# Searching among crystals that contain tellurium for a chosen density of states at the Fermi level

Here we search 11 crystals that contain tellurium for a density of states at the Fermi level of 0.42 states/eV per atom, allowing 0.03 states/eV per atom. The calculations use PBE+D3(BJ) in VASP 6.6.1 and treat one candidate at a time. For reference, we list the volume per atom of each candidate. These values come from earlier calculations.

| candidate | volume per atom (Å³) |
|---|---|
| NbTeS (P-6m2) | 21.4 |
| NbTe2 (CdI2 type) | 25.0 |
| GaSbTeSe2 (R3m) | 25.1 |
| NbMoTeSe3 (P3m1) | 21.5 |
| Ti2TeSe3 (P3m1) | 22.3 |
| GaAsTeSe2 (R3m) | 23.3 |
| PtTe2 (CdI2 type) | 24.1 |
| GaSbTe2Se (R3m) | 27.0 |
| NbWTe2S2 (P3m1) | 21.2 |
| PtMoTeSe3 (P3m1) | 21.0 |
| PtSnTe4 (C2/m) | 27.2 |

For crystals that contain tellurium, earlier results suggest a simple trend: the volume per atom and the density of states at the Fermi level tend to move in opposite directions, so a larger volume per atom mostly means a lower density of states at the Fermi level. We let this trend guide the search.

Our starting candidate is NbTeS. Its density of states at the Fermi level turns out to be 1.39 states/eV per atom. The result is above the target. We therefore choose a candidate with a larger volume per atom, namely PtSnTe4 at 27.2 Å³, and obtain 0.42 states/eV per atom. That matches the target of 0.42 states/eV per atom, so this is the crystal we wanted, and the search is complete after two runs.